We want to find the biaxial strain in the (0001) plane that brings the mean nearest-neighbour distance of MnBi2Te4 (R-3m) to 3.0109 Å, give or take 0.0030 Å, using rev-vdW-DF2 in VASP. Runs can be done at -3, -1.5, 0, +1.5 and +3 %, but not at any setting in between or beyond.

A first calculation at 0 % yields 2.9956 Å. So far the value is too low. Since stretching a crystal usually moves its atoms apart, the next setting to try is +3 %, which gives 3.0267 Å. A straight line through the last two runs reaches the target at about +1.5 %. The nearest available setting is +1.5 %, which gives 3.0110 Å. That meets the target of 3.0109 Å. The search is complete after three runs.